### Which biaxial strain in the (100) plane gives the wanted volume per atom for Sr2SnO4 (I4/mmm)

To find the biaxial strain in the (100) plane that gives Sr2SnO4 (I4/mmm) a volume per atom of 14.413 Å³ (within 0.040 Å³), I ran GPAW with PBEsol at several settings. The calculations can only be done at -2, -1, 0, +1 and +2 %, so those are the values to pick from.

First I tried 0 %. The result was 14.736 Å³. So far the value is too high. Since stretching a crystal usually gives it more volume, the next setting should be -1 %. It gives 14.524 Å³. The last step moved toward the target without reaching it. A run further along, at -2 %, gave 14.318 Å³. -2 % and -1 % are neighbours among the settings. The target of 14.413 Å³ lies between their results, but neither is within the tolerance. The closest is -2 %, with 14.318 Å³. A straight line between the two reaches the target at about -1.5 %.